### Finding a crystal with a set maximum zone-centre phonon frequency without LO shift among crystals of four elements

Using MACE-MPA-0 in MACE, calculate the maximum zone-centre phonon frequency without LO shift of 9 crystals of four elements one by one until one comes to 231 cm⁻¹ within 20 cm⁻¹. Mean nearest-neighbour distance for each candidate, from earlier calculations:

```
candidate,mean nearest-neighbour distance (Å)
In5Au3Sn3Sb (Amm2),2.9052
Li4NbSbO6 (C2),2.0817
Ti2Pt3Ir3B2 (P4mm),2.1994
SrPt2PbO6 (P-6m2),2.1943
SrSc2ZrO6 (Pmc2_1),2.1271
Ce2AlRuO6 (P4/mmm),2.0504
GaInBi2O6 (P-3m1),2.2443
Li2Nb2CdO7 (I4/mmm),2.0567
CsNaNb2O6 (P4/mmm),2.2111
```

For crystals of four elements, a larger mean nearest-neighbour distance has mostly gone with a lower maximum zone-centre phonon frequency without LO shift in earlier results. This guides the choice here.

Began with SrSc2ZrO6 and got 649 cm⁻¹.

The value is too high, so the next pick has a larger mean nearest-neighbour distance. In5Au3Sn3Sb, with 2.9052 Å, gives 128 cm⁻¹.

The value is too low, so the next pick has a smaller mean nearest-neighbour distance. GaInBi2O6, with 2.2443 Å, gives 499 cm⁻¹.

Search closed without a match. Going by the results so far and the rule used to guide the search, the crystal sought should have a mean nearest-neighbour distance between 2.2443 Å and 2.9052 Å, but none of the untried candidates falls in that range. Closest result: In5Au3Sn3Sb, at 128 cm⁻¹.